Electronic permittivity of crystals of space group R-3m that contain oxygen: selection of a candidate

The question is which of 12 crystals of space group R-3m that contain oxygen has an electronic permittivity within 0.10 of 3.52. r2SCAN calculations in the unnamed code are done for one candidate at a time. The following table gives the band gap of every candidate. These values come from earlier calculations.

```
candidate  band gap (eV)
Ba3Nb2O8             5.3
Ba3P2O8              5.9
Cs2Pb2O3             1.6
Ca2AuBrO2            3.3
NaAlO2               5.9
LiAlO2               7.5
LiCoO2               1.9
YCuO2                2.9
GaCuO2               1.3
YAuO2                3.0
BaSrO2               3.0
YAgO2                2.9
```

For crystals of space group R-3m that contain oxygen, earlier results indicate that the electronic permittivity is mostly lower when the band gap is larger. This rule guided the next choice.

The first candidate is Ba3P2O8, with an electronic permittivity of 3.11. The value is under the target. Next is Ba3Nb2O8, whose band gap is smaller, at 5.3 eV. The result is 3.56. This crystal is therefore the one that was looked for.